**Finding the strain along [001] under uniaxial stress at which HgPdPb4 (I422) reaches a target mean nearest-neighbour distance**

Target: a mean nearest-neighbour distance of 3.057 Å ± 0.001 Å for HgPdPb4 (I422). Runs with PET-OMat-S in UPET vary the strain along [001] under uniaxial stress until the target is met. Runs are possible only at -2, -1, 0 and +1 %.

At 0 %, the first result is 3.076 Å. Because stretching a crystal usually moves its atoms apart, a value that is too high calls for a step toward −1 %. That run yields 3.066 Å. A linear estimate places the target at about −1.9 %. Since −2 % is the nearest available setting, the next run uses it and gives 3.057 Å. This meets the target of 3.057 Å within the tolerance, and the search stops.

In order of execution, the runs are as follows.

\begin{tabular}{lr}
\hline
strain (\%) & mean nearest-neighbour distance (Å) \\
\hline
0 & 3.076 \\
-1 & 3.066 \\
-2 & 3.057 \\
\hline
\end{tabular}